For TiO2 (I4_1/amd), the question was which share of Ti replaced by Sn would bring the mean nearest-neighbour distance to 1.928 Å, within 0.003 Å. Runs with PBEsol in the unnamed code were made to settle it. Calculations were limited to the settings 0, 25, 50, 75 and 100 %.

Starting at 50 %, we found 1.983 Å.

Too high, but one run alone did not reveal which way to move. A run at 25 % followed and gave 1.936 Å.

Since the last step had not gone far enough, we continued to 0 %, which gave 1.928 Å.

This fell within the tolerance, so the search was complete after three runs.

Each of the runs above appears in the table below, listed in the order of calculation.

| share replaced (%) | mean nearest-neighbour distance (Å) |
|---|---|
| 50 | 1.983 |
| 25 | 1.936 |
| 0 | 1.928 |